**Search for the biaxial strain in the (0001) plane that gives LiTaO3 (R3c) a target band gap**

The question is at which biaxial strain in the (0001) plane the band gap of LiTaO3 (R3c) reaches 6.01 eV, within 0.01 eV. Calculations with PBEsol0 in the unnamed plane-wave code answer it. Structures were not relaxed in this step. They had been relaxed beforehand with PBEsol. Runs are possible only at the following settings: -1.2, 0, +1.2 and +2.4 %.

Run 1: 0 %. Result: 6.06 eV.
The result lies above the target. The direction of change is not yet known. A second run follows at +2.4 %. It gives 5.95 eV.
Drawing a straight line through the last two runs puts the target at about +1.1 %. The run is made at +1.2 %, as close as possible. It gives 6.01 eV.
This lies within the tolerance. The search ends after three runs.

The table that follows records each run of the procedure above in its order of execution.

```
strain (%),band gap (eV)
0,6.06
2.4,5.95
1.2,6.01
```